**Search among crystals that contain yttrium for a given Young's modulus**

A search is made among 12 crystals that contain yttrium for a Young's modulus of 106.1 GPa, within 9.0 GPa. One candidate at a time is calculated, with PET-MAD-S 1.6 in UPET.

Earlier calculations give the following values of formation energy for the candidates.

<table>
<tr><th>candidate</th><th>structure</th><th>formation energy (eV/atom)</th></tr>
<tr><td>YPd3Ge</td><td>P4mm</td><td>−0.7920</td></tr>
<tr><td>Y2MgSb2</td><td>P4/mbm</td><td>−0.9482</td></tr>
<tr><td>YSc4InN6</td><td>P2/m</td><td>−1.7828</td></tr>
<tr><td>Y3CdN</td><td>Pm-3m</td><td>−1.0260</td></tr>
<tr><td>ThY3N4</td><td>Pm-3m</td><td>−1.9350</td></tr>
<tr><td>YSc3GaN5</td><td>R3m</td><td>−1.7276</td></tr>
<tr><td>Y2Hf3PC4</td><td>R3m</td><td>−0.9207</td></tr>
<tr><td>YGa2</td><td>P6/mmm</td><td>−0.7766</td></tr>
<tr><td>YSc2Al2N5</td><td>R-3m</td><td>−1.7493</td></tr>
<tr><td>CsYZnTe3</td><td>Cmcm</td><td>−1.3515</td></tr>
<tr><td>Y2ScInN4</td><td>Cm</td><td>−1.5220</td></tr>
<tr><td>YInN2</td><td>P4/nmm</td><td>−0.9868</td></tr>
</table>

Among crystals that contain yttrium, a higher formation energy has mostly gone with a lower Young's modulus in earlier results. The choice is guided by this.

The first candidate is YSc4InN6, with a Young's modulus of 322.6 GPa. To bring the result down, Y2Hf3PC4 is calculated next, with a higher formation energy of −0.9207 eV/atom. It gives 267.3 GPa. Too high. Next comes YGa2, whose formation energy is higher (−0.7766 eV/atom). Result: 115.0 GPa. This crystal meets the target. The search was completed in three runs.